## A crystal with a set maximum zone-centre phonon frequency without LO shift among crystals of three elements

12 crystals of three elements are candidates. Target maximum zone-centre phonon frequency without LO shift: 3762.72 cm⁻¹, within 10.00 cm⁻¹. Each is calculated in turn with MACE-MPA-0+D3(BJ) in MACE. Mean atomic mass, already known, for each candidate:

| candidate | structure | mean atomic mass (u) |
|---|---|---|
| ZnSnO2 | P4mm | 54.02 |
| MoSeS | P-3m1 | 68.99 |
| CaPbO3 | R-3 | 59.05 |
| NbCuO3 | R-3 | 40.89 |
| MgH2O2 | P-3m1 | 11.66 |
| K2BrCl | R-3m | 48.39 |
| Al5Ga2As7 | C2 | 57.06 |
| ZrTiO4 | I-4m2 | 33.85 |
| Al6GaP7 | Cm | 32.03 |
| Al3PN2 | Imm2 | 23.32 |
| GeTeO4 | Cmmm | 44.04 |
| ZrSnS4 | P2/m | 56.36 |

The choice is guided by earlier results for crystals of three elements: where the mean atomic mass is higher, the maximum zone-centre phonon frequency without LO shift is mostly lower.

Run 1 is NbCuO3, with maximum zone-centre phonon frequency without LO shift at 674.71 cm⁻¹. The value lies below the target, and a candidate with a lower mean atomic mass is taken: MgH2O2 (11.66 u), which gives 3759.87 cm⁻¹. That meets the target. The search ends with this crystal after two runs.